Which of 10 crystals that contain gallium has a minimum direct gap of 0.872 eV, within 0.080 eV? The minimum direct gap is calculated for one candidate at a time with LDA in PySCF. All structures were taken from an earlier relaxation with PBEsol.

The table lists the known mean atomic mass of every candidate.

\begin{tabular}{lrr}
\hline
candidate & structure & mean atomic mass (u) \\
\hline
GaAlN2 & P-4m2 & 31 \\
GaAlN2 & Pmn2\_1 & 31 \\
Ga2AsP & P-4m2 & 61 \\
AlGa3AsP3 & P3m1 & 50 \\
AlGa2P3 & P3m1 & 43 \\
Al3GaAs2P2 & P-4m2 & 45 \\
Al3GaSb2As2 & P-4m2 & 68 \\
GaN & NiAs type & 42 \\
ScAl2GaN4 & P-42m & 28 \\
AlGa2N3 & P6\_3mc & 35 \\
\hline
\end{tabular}

Earlier results for crystals that contain gallium show that those with a higher mean atomic mass mostly have a smaller minimum direct gap. This guides the choice.

The first calculation, for ScAl2GaN4, gives a minimum direct gap of 3.422 eV. Since the value exceeds the target, we pick Ga2AsP, with a higher mean atomic mass of 61 u. Its result is 0.873 eV. That matches the target of 0.872 eV, and the search among the crystals stops here.